We determine, through calculations with LDA in SIESTA, the strain along a shortest lattice vector under uniaxial stress at which the minimum direct gap of Ga4TeSeS2 (single layer) equals 1.47 eV within 0.01 eV. All structures had previously been relaxed with PBEsol, a different method from the one used for the properties. Only the settings -1.5, -0.75, 0, +0.75 and +1.5 % were available for the calculations, and any answer must be drawn from them.

Starting at 0 %, the calculation returns 1.53 eV. The result lies above the target, and with only one run the direction is unknown, so a second run follows at +0.75 %, giving 1.55 eV. A straight line through the last two runs reaches the target at about -2.25 %. The nearest available setting is -1.5 %, which gives 1.47 eV. That is close enough to the target of 1.47 eV, and the search is complete after three runs.